At what biaxial strain in the (10-10) plane does the band gap of Ta2Zn4O9 (P-3c1) reach 3.350 eV, within 0.009 eV? Calculations with revPBE in SIESTA 5.4.2 answer this question. Before these calculations, the structures were relaxed with LDA. Runs are possible at 0, +1, +2 and +3 % and at no other setting.

At 0 %, the calculation yields 3.273 eV. The opening run sat at one end of the range of settings. Its value is too low. This leaves only the settings on one side. The search continues with +2 %, which yields 3.414 eV. By a linear estimate, the target lies at about +1.1 %. The closest setting we can use is +1 %, which gives 3.352 eV. The tolerance is satisfied. The search therefore ends.